Screening films with (11-20) faces for a target ionisation energy

Among 13 films with (11-20) faces, I looked for one with an ionisation energy of 6.7 eV within 0.1 eV, calculating the ionisation energy with HSE06 in VASP for one candidate at a time. The crystal structures were relaxed beforehand with r2SCAN. The following table gives the previously calculated band gap for each candidate.

```
candidate         crystal structure   film  band gap (eV)
LaLuO3(11-20)                  P3m1  5.6 Å           3.60
LiTaO3(11-20)                   R3c  5.2 Å           5.43
CdHgSeS(11-20)                 P3m1  4.2 Å           2.72
Al3BiSbAs(11-20)               P3m1  6.4 Å           0.64
BaAgAs(11-20)              P6_3/mmc  4.6 Å           1.33
Ga2BAs3(11-20)                 P3m1  7.7 Å           1.43
Cd4Te2SeS(11-20)                R3m  8.8 Å           2.18
MgZnO2(11-20)                  P3m1  4.9 Å           3.81
InSb(11-20)                wurtzite  9.2 Å           1.61
Al2GaSb3(11-20)                P3m1  6.5 Å           0.64
In4CdP4Se(11-20)                R3m  6.3 Å           1.38
MgO(11-20)                 wurtzite  9.9 Å           4.65
Al3SbAs2(11-20)                P3m1  6.2 Å           0.80
```

I chose candidates using a trend seen in earlier results for films with (11-20) faces: those with a larger band gap mostly also have a higher ionisation energy.

1. I began with Al3BiSbAs(11-20) and found an ionisation energy of 5.3 eV.
2. The value falls short of the target. I therefore chose a candidate with a larger band gap, namely CdHgSeS(11-20) (2.72 eV), and obtained 6.4 eV.
3. A linear estimate from the last two results places the target near a band gap of 3.29 eV. The nearest remaining candidate is LaLuO3(11-20), with 3.60 eV, which gave 4.9 eV.
4. With LaLuO3(11-20), the value went the wrong way, despite the rule of thumb. I conclude that the band gap is not all that counts, and I continued with the remaining candidates. Since the result is below the target, the next candidate was MgO(11-20), with a larger band gap of 4.65 eV. This gave 6.7 eV.

With this result inside the tolerance, I identified this crystal as the one sought.